At which thickness of a film with (11-20) faces does the work function of ScNb (WC type) reach 3.098 eV, within 0.009 eV? This is determined here through PBE calculations in Quantum ESPRESSO. The runs were restricted to 4.6, 6.1, 7.7 and 9.2 Å, and no other settings can be evaluated.

A first calculation is made at 4.6 Å, with the result 3.269 eV. An extreme setting was used for the first run, and the resulting value exceeded the target. The remaining settings all lie on one side of it. Of these, 7.7 Å came next and gave 3.135 eV.

Moving further in the same direction, the next run is made at 9.2 Å, with the result 3.095 eV. This lies within the tolerance, and the search ends here.